Locating the target density of states near the Fermi level in a screen of crystals of space group R3m that contain tin

Which of 11 crystals of space group R3m that contain tin has a density of states near the Fermi level of 0.291 states/eV per atom, within 0.010 states/eV per atom? We calculate the density of states near the Fermi level for one candidate at a time, with PBE+D3(BJ) in CP2K 2026.2.

Known volume per atom of the candidates, from earlier calculations:

\begin{tabular}{lr}
\hline
candidate & volume per atom (Å³) \\
\hline
AlAgAu5Sn & 17.8 \\
Zn5AlAgSn & 17.3 \\
SnPbNCl & 22.0 \\
GeSn & 30.0 \\
Li5AlAgSn & 16.2 \\
GeSnPbC & 24.3 \\
AlCu5AgSn & 14.1 \\
GeSnSeC & 22.3 \\
GeSnCS & 19.8 \\
ZnSnAs2 & 25.5 \\
Ge3Sn & 26.3 \\
\hline
\end{tabular}

In earlier results for crystals of space group R3m that contain tin, the density of states near the Fermi level is mostly lower where the volume per atom is larger. This is used to pick candidates. The first candidate is Ge3Sn, with a density of states near the Fermi level of 0.067 states/eV per atom. This is too low, so next is a crystal with a smaller volume per atom: Li5AlAgSn, with 16.2 Å³. It gives 0.312 states/eV per atom. A linear estimate from the last two results places the target near a volume per atom of 17.1 Å³. The closest remaining candidate is Zn5AlAgSn, at 17.3 Å³, which gives 0.325 states/eV per atom. With Zn5AlAgSn, the value moved away from the target despite the guide, so volume per atom does not account for everything. Further candidates follow. Since the value is too high, we pick GeSnCS, whose volume per atom is larger at 19.8 Å³. The result is 0.279 states/eV per atom. Linear estimate from the last two results: volume per atom about 19.1 Å³. Nearest remaining: AlAgAu5Sn, with 17.8 Å³, giving 0.287 states/eV per atom. This is the crystal that was looked for, and the search ends.